Which of 12 crystals that contain gallium has a shear modulus of 80.4 GPa, within 2.0 GPa? This was determined by calculating the shear modulus of one candidate at a time in VASP 6.6.1 with PBEsol. Values of formation energy known from earlier calculations are listed below for each candidate:

```
candidate,structure,formation energy (eV/atom)
GaN,zinc blende,-0.62
Ga3AsN2,I-4m2,-0.25
Al2GaAs3,Cc,-0.39
YMgGaSnN4,Pm,-0.71
Al2GaP2N,Cm,-0.62
GaIn3P4,Amm2,-0.23
GaCuSeS,Pmm2,-0.52
Y2AlGaO6,P-6m2,-3.10
Ga3As2N,I-4m2,-0.16
AlGa3SbAs3,P3m1,-0.23
Ga2Au,CdI2 type,-0.13
Ga2InAs3,Imm2,-0.26
```

Previous results on crystals that contain gallium were used as a guide. For these, a higher formation energy has mostly been accompanied by a lower shear modulus.

The first candidate is GaCuSeS, for which a shear modulus of 32.9 GPa is obtained.

This is too low, so a crystal with a lower formation energy is taken next: Y2AlGaO6, with a formation energy of -3.10 eV/atom. It gives 79.9 GPa.

With the target of 80.4 GPa matched within tolerance, the search ends at this crystal after two runs.